### Search for a target band gap among crystals that contain sulfur

The aim is to find which of 13 crystals that contain sulfur has a band gap of 1.292 eV, within 0.100 eV. The band gap is calculated for one candidate at a time with HSE06@PBE in GPAW 26.7.0. Before these calculations, the structures had been relaxed with r2SCAN.

The table below lists each candidate together with its mean atomic mass, which is already known.

| candidate | structure | mean atomic mass (u) |
|---|---|---|
| Ge2TeS | Cm | 76 |
| ZnCd2S3 | I-4m2 | 64 |
| Na3Y3Se5S | Cm | 64 |
| HgPbS2 | P3m1 | 118 |
| SnS2O6 | Pa-3 | 31 |
| HgPb3S4 | P3m1 | 119 |
| PbSO3 | P2_1/m | 57 |
| Cd10Te8SeS | Pm | 113 |
| ZnCd5SeS5 | Cm | 72 |
| CdZnS2 | P-4m2 | 60 |
| ZrS2 | Pnma | 52 |
| CdZnS2 | R3m | 60 |
| Cd4TeSe2S | P-42m | 96 |

In selecting candidates, use was made of the observation that crystals that contain sulfur with a higher mean atomic mass mostly have a smaller band gap, according to earlier results.

The search begins with ZnCd5SeS5, which gives 1.928 eV. Since the result is too high, Cd4TeSe2S is chosen next for its higher mean atomic mass of 96 u. Its calculated value is 1.223 eV. This crystal is therefore the one sought.